The question is which of 12 crystals that contain aluminium has a minimum direct gap within 0.20 eV of 2.05 eV. Calculations with LDA in VASP are made for one candidate after another. The volume per atom of each candidate is known from earlier calculations. The following table lists these values.

| candidate | volume per atom (Å³) |
|---|---|
| GaAlAs2 (R3m) | 22.302 |
| Cs2NaAlF6 (Fm-3m) | 14.704 |
| Sc2Al2InN5 (C2/m) | 10.124 |
| ZrAl2PbO6 (R32) | 10.121 |
| AlN (rock salt) | 8.109 |
| LaYAl2O6 (Imm2) | 10.222 |
| AlS (P6_3/mmc) | 20.916 |
| NbAlO4 (Cmmm) | 10.087 |
| AlGaInAs3 (P3m1) | 23.969 |
| Al3Ga2P5 (R3m) | 19.956 |
| Al3GaB2N6 (P3m1) | 8.951 |
| Al2Ga2In3P7 (R3m) | 21.944 |

Earlier results for crystals that contain aluminium show that those with a larger volume per atom mostly have a smaller minimum direct gap. This guides the choice of candidates. The first calculation is for ZrAl2PbO6. It yields a minimum direct gap of 2.69 eV. The result is above the target. The next candidate, LaYAl2O6, has a larger volume per atom of 10.222 Å³ and gives 4.07 eV. The result for LaYAl2O6 moved away from the target, against the rule of thumb. The volume per atom is therefore not all that counts. Since the result lies above the target, a crystal with a larger volume per atom is taken next: Cs2NaAlF6, at 14.704 Å³, which gives 7.39 eV. The result for Cs2NaAlF6 runs against the expected trend. Thus the volume per atom is not the only factor. Since the result is too high, AlGaInAs3 is chosen next for its larger volume per atom of 23.969 Å³. It yields 0.19 eV. A straight line through the last two results puts the target at a volume per atom of about 21.576 Å³. Of the crystals left, Al2Ga2In3P7 comes nearest (21.944 Å³) and gives 0.92 eV. A straight line through the last two points indicates a volume per atom of about 18.809 Å³, and Al3Ga2P5, whose volume per atom of 19.956 Å³ is the nearest among the rest, returns 1.93 eV. The result meets the target of 2.05 eV within the tolerance. This crystal is the one sought, and the search ends after six runs.